## Finding the uniaxial strain along z that gives Pd (fcc) a chosen pressure

At what uniaxial strain along z does the pressure of Pd (fcc) reach -2.1 GPa, to within 0.3 GPa? We answer this with calculations using PBE in the unnamed plane-wave code. We can carry out runs at -0.66, +0.82, +1.82 and +3.76 % and at no other settings.

The first run, at +1.82 %, gives -2.8 GPa.

So far the value is too low. Physics gives a clear hint here: stretching a crystal lowers the pressure in it. Following that hint, we move to +0.82 % and obtain -1.3 GPa. Linear interpolation between +0.82 % and +1.82 % suggests the target of -2.1 GPa would be reached at about +1.4 %, but that is not one of the available settings. Neither +0.82 % nor +1.82 % lands within the tolerance. The closer one is +1.82 %, which gives -2.8 GPa.